## Tuning the density of ZrHfCr2N4 (Cmmm) by biaxial strain in the (001) plane

The aim is the biaxial strain in the (001) plane at which ZrHfCr2N4 (Cmmm) has a density of 8.454 g/cm³, within 0.030 g/cm³. Runs with PBE in VASP 6.6.1 are used to find it. Runs are available only at -4.5, -3, -1.5 and 0 %.

The first run, at -3 %, gives 8.655 g/cm³. It is known that stretching a crystal usually lowers its density. The value so far being too high, 0 % was chosen next and gave 8.289 g/cm³.

A linear estimate from the last two results puts the target near -1.4 %. The closest setting is -1.5 %, which gives 8.470 g/cm³. The value is close enough to the target, so no further run is needed. The search took three runs.